To find which of 13 crystals that contain nitrogen reaches a density of 5.769 g/cm³ within 0.200 g/cm³, the density is calculated for one candidate after another with PBE in the unnamed code.

The table below lists the mean atomic mass already known for each candidate.

| candidate | structure | mean atomic mass (u) |
|---|---|---|
| Al3BN2 | R-3m | 20 |
| Mg3SnN2 | I4/mmm | 37 |
| Ta3N | P-6m2 | 139 |
| GaN | P-3m1 | 42 |
| ZnSn2N2 | P4mm | 66 |
| AlN | CsCl type | 20 |
| Ti3AlN4 | P4/mmm | 28 |
| Zr2PdN4 | I4/mmm | 49 |
| AlN | Fdd2 | 20 |
| LaAl2N3 | P4mm | 39 |
| ZrNb2N3 | R-3m | 53 |
| GaAl3N4 | P4/mmm | 26 |
| AlN | R-3m | 20 |

Trend from earlier results, limited to crystals that contain nitrogen: higher mean atomic mass, mostly higher density. Candidates are picked accordingly.

Starting with Ti3AlN4 gives a density of 5.028 g/cm³. The value is below the target, so Mg3SnN2 comes next. Its mean atomic mass, 37 u, is higher, and its result is 2.493 g/cm³. The result for Mg3SnN2 moved away from the target, against the rule of thumb. Mean atomic mass alone does not decide the outcome. The search continues. To bring the value up, ZnSn2N2 is taken next, with a higher mean atomic mass of 66 u. It gives 5.833 g/cm³. The target value 5.769 g/cm³ is met by this crystal, and the search stops.